### Search among crystals with the spinel structure by maximum atomic spin moment

Calculations with PBEsol in SIESTA are made, candidate by candidate, to find which of 8 crystals with the spinel structure reaches a maximum atomic spin moment of 3.7 μB within 0.1 μB. The table below lists the mean nearest-neighbour distance of each candidate, taken from earlier calculations.

```
candidate  mean nearest-neighbour distance (Å)
Mn2ZnTe4                                  2.67
Mn2ZnS4                                   2.30
Cr2HgS4                                   2.40
ZnNi2O4                                   1.94
MgNi2O4                                   1.95
Cr2CoO4                                   1.96
Mn2ZnSe4                                  2.48
V2CoO4                                    1.94
```

A trend is known from earlier results for crystals with the spinel structure: a larger mean nearest-neighbour distance mostly goes with a larger maximum atomic spin moment. It is applied here to guide the choice.

1. The maximum atomic spin moment of Cr2HgS4, taken first, comes out as 2.9 μB.
2. As the last value lies below the target, Mn2ZnTe4, with a larger mean nearest-neighbour distance of 2.67 Å, follows. It yields 3.8 μB.

The crystal sought is thereby found, and no further candidates are examined.